This search looked for the pressure that brought the change in volume per atom of NbO2 (rutile) to -2.3 %, with a tolerance of 0.2 %, using PBEsol in VASP 6.6.1. Runs were possible only at the following settings: 3, 6, 9 and 12 GPa.

The first run, at 3 GPa, gave -1.1 %.

A value that was too high came from the first run, which had used the setting at the end of the range. The search therefore continued with 6 GPa on the only side left, and this run gave -2.2 %. This value was accepted as within the tolerance, which ended the search.